We want the biaxial strain in the (001) plane at which MgZnO2 (P4/mmm) has an in-plane stress of 3.874 GPa, with a tolerance of 0.900 GPa. Each run is a PET-OMat-S+D3(BJ) calculation in UPET 0.3.1. For this question, the set of allowed settings is fixed: -3, -1.5, +1.5 and +3 %.

Run 1 is at -3 % and gives -10.888 GPa.

The next run uses +1.5 % and gives 3.813 GPa. This choice follows from two facts: the value so far is too low, and more stretching needs more tensile stress.

This is within the tolerance, so the search ends.